For 12 films with (110) faces, PBE+D3(BJ) calculations in GPAW determine the ionisation energy one crystal at a time until one matches 6.3 eV within 0.1 eV. The crystal structures come from an earlier relaxation with PBEsol. Each candidate already has a band gap from earlier calculations. The table collects these values.

```
candidate     crystal structure    film  band gap (eV)
MgSiN2(110)               I-42d   9.8 Å           2.66
SiO2(110)                C222_1   4.3 Å           5.51
GaP(110)            zinc blende   9.6 Å           1.01
SiCO4(110)               C222_1  13.3 Å           2.87
GaSb(110)           zinc blende  17.3 Å           0.45
AlCuTe2(110)              I-42d   8.5 Å           0.86
AlN(110)              rock salt   7.2 Å           0.77
MgCdTe2(110)              I-42d  11.4 Å           1.94
InP(110)            zinc blende  12.5 Å           1.13
KF(110)               rock salt   5.6 Å           4.38
Mg2Si(110)         antifluorite   8.9 Å           0.51
InCuSe2(110)              I-42d  12.2 Å           0.48
```

This trend holds for films with (110) faces in earlier results: as the band gap gets larger, the ionisation energy mostly gets higher. It guides which candidate comes next.

For GaSb(110), the first candidate, the calculation yields 4.5 eV.

Since the value is too low, we move to a larger band gap and calculate MgSiN2(110) (2.66 eV), which yields 5.3 eV.

A straight line through the last two results puts the target at a band gap of about 5.42 eV. Among the remaining candidates, SiO2(110) comes nearest (5.51 eV), and it gives 8.3 eV.

To bring the value down, the next candidate is SiCO4(110), with a smaller band gap of 2.87 eV. It gives 8.1 eV.

The results so far and the search rule suggest that the wanted crystal should have a band gap between 2.66 eV and 2.87 eV. No untried candidate falls in this range, so the search stops here. Across four runs, the closest value is 5.3 eV, for MgSiN2(110).